The search described below seeks the biaxial strain in the (001) plane at which IrO2 (rutile) has a Drude plasma energy of 3.820 eV, within 0.010 eV, with every run done with PBEsol in VASP. Runs are available at -2.4, -1.2, 0, +1.2 and +2.4 % and at no other settings, which means the setting in question can only be one of these.

The first run, at -1.2 %, gives 3.964 eV. Since the value is too high and one run cannot indicate the direction, a second calculation is carried out at -2.4 %, with a result of 4.021 eV. Having gone the wrong way, the search continues on the other side, at +1.2 %, with a result of 3.843 eV. The result moved toward the target without reaching it, so the search goes on to +2.4 %, where the value is 3.787 eV. Here the search stops short of success: the target 3.820 eV lies between the results for +1.2 % and +2.4 %, with no setting in between, and neither result is within the tolerance. The closer one is +1.2 %, at 3.843 eV, and linear interpolation suggests about +1.7 %.

The table below lists every run described above, in the order in which it was carried out.

| strain (%) | Drude plasma energy (eV) |
|---|---|
| -1.2 | 3.964 |
| -2.4 | 4.021 |
| 1.2 | 3.843 |
| 2.4 | 3.787 |